Runs with SevenNet-l3i5 in SevenNet are used to locate the biaxial strain in the (0001) plane at which the density of WN (WC type) equals 15.795 g/cm³, within 0.030 g/cm³. The calculations can be done at -1.6, -0.8, 0, +0.8 and +1.6 % and at no other settings.

Run 1, at +0.8 %, gives 15.680 g/cm³.

The value is too low. Stretching a crystal usually lowers its density, so the search moves to 0 %, which gives 15.806 g/cm³.

That meets the target 15.795 g/cm³ within tolerance. Search stopped after two runs.